**Screening crystals that contain manganese for a target maximum zone-centre phonon frequency without LO shift**

Goal: among 12 crystals that contain manganese, find one with a maximum zone-centre phonon frequency without LO shift of 226.76 cm⁻¹ within 20.00 cm⁻¹. The maximum zone-centre phonon frequency without LO shift is computed with PET-OMat-S in UPET for one candidate after another. The table below lists the volume per atom of each candidate from earlier calculations.

| candidate | volume per atom (Å³) |
|---|---|
| Mn3Cd2Ni3C2 (P4mm) | 11.936 |
| Zr2MnMoB8 (Pmmm) | 9.267 |
| Mn4AlCuSe8 (F-43m) | 21.370 |
| MnTe2 (Fd-3m) | 27.238 |
| TiNbMn2O6 (R3) | 11.748 |
| Mn3Fe2Ni5 (P4/mmm) | 11.976 |
| MgMnZnN3 (Cc) | 11.758 |
| MnCo8Ni (P3m1) | 10.755 |
| YMnAl (P4/nmm) | 20.452 |
| MnCoRu2 (P3m1) | 12.274 |
| MnFe2CoPt2 (P4/mmm) | 13.473 |
| MnSe (NiAs type) | 19.122 |

Earlier results for crystals that contain manganese show that those with a larger volume per atom mostly have a lower maximum zone-centre phonon frequency without LO shift. This relation guides the choice among the candidates.

The first calculation, for Mn3Fe2Ni5, gives a maximum zone-centre phonon frequency without LO shift of 257.27 cm⁻¹. Above the target, so next comes MnCoRu2, whose volume per atom is larger at 12.274 Å³. It gives 281.36 cm⁻¹. The rule of thumb fails for MnCoRu2, whose result is further from the target. I note that volume per atom is not decisive and go on. Since the result is above the target, I picked a crystal with a larger volume per atom: MnFe2CoPt2, at 13.473 Å³. It gives 244.99 cm⁻¹. That matches the target of 226.76 cm⁻¹, and the search ends after three runs.